Question: at which biaxial strain in the (010) plane does the minimum direct gap of KScSn2O6 (Pmm2) reach 1.531 eV, within 0.010 eV? Answered by calculations with PBE in VASP 6.6.1. The admissible settings are -1.5, -0.75, 0, +0.75 and +1.5 %, and no others.

Starting at 0 %: 1.466 eV. The result falls short of the target. To find the direction, a second run is made at -0.75 %, giving 1.529 eV. This is close enough to the target, and the search ends here after two runs.